The task is to pick from 10 crystals that contain tantalum the one whose band gap is 5.5 eV, to within 0.2 eV. Each candidate in turn is calculated with PBE, using VASP. The structures were relaxed beforehand with r2SCAN. We already have the mean atomic mass for all candidates. The table lists it.

```
candidate           mean atomic mass (u)
TaNbVC3 (P3m1)                     60.14
Li3TaO4 (Pmn2_1)                   33.22
Sr2TaGaO6 (I4/m)                   52.19
TaNbSe5 (P1)                       95.53
LaTaSiGeO8 (I-4m2)                 45.71
TaNbN2 (Cm)                        75.47
Ta10NbV (C2/m)                    162.78
TaPO5 (C2/c)                       41.70
TaAlO4 (Cmc2_1)                    45.32
ZrTa4N5 (P-6m2)                    88.51
```

Among crystals that contain tantalum, those with a higher mean atomic mass mostly have a smaller band gap, according to earlier results. The search follows this.

We start with ZrTa4N5, which gives 0.0 eV. The result falls short of the target, so a lower mean atomic mass is needed. Li3TaO4 has 33.22 u and gives 5.4 eV. The target was 5.5 eV, and this crystal meets it. We stop after two runs.